Identifying a crystal with a given minimum direct gap among crystals of space group Pm

Objective: one of 9 crystals of space group Pm with a minimum direct gap of 1.89 eV, to within 0.08 eV. Method: TPSS in VASP, one candidate per run. Earlier calculations give the formation energy of each candidate:

```
candidate    formation energy (eV/atom)
Bi2Sb2Te5Se                      -0.211
Zr2TiPb3O9                       -2.493
AlGaIn2N4                        -0.349
Al4As3P                          -0.522
Ga4As3P                          -0.345
TiSn2Pb3O9                       -1.810
Al2In2SbAs3                      -0.256
Sb2As2Te5Se                      -0.064
Hf2TiPb3O9                       -2.550
```

Earlier results for crystals of space group Pm show that a higher formation energy mostly accompanies a smaller minimum direct gap. This trend guides the choice of candidates.

Initial candidate: Hf2TiPb3O9, with 2.55 eV.

The next candidate, TiSn2Pb3O9, has a higher formation energy of -1.810 eV/atom, chosen because the last result was too high. Its result is 2.21 eV.

Since the result is too high, the next candidate has a higher formation energy. Al4As3P, with -0.522 eV/atom, gives 1.84 eV.

This crystal meets the criterion. The search ends after three runs.